This search concerns HfS2 (CdI2 type). We want the isotropic strain at which its width of the top valence band is 2.29 eV, within 0.02 eV. All runs use PBEsol in the unnamed code. You can run the calculation at -2, -1.5, -1, -0.5, 0, +1, +1.5 and +2.5 %, but at no other setting.

We start at 0 %. The result is 2.39 eV.
The value is too high. We do not yet know the direction. A second run at -1 % gives 2.50 eV.
From the last two runs, a straight line points to about +0.91 %. We use +1 %, the nearest available setting. The result is 2.29 eV.
The result is within the tolerance. The search is done.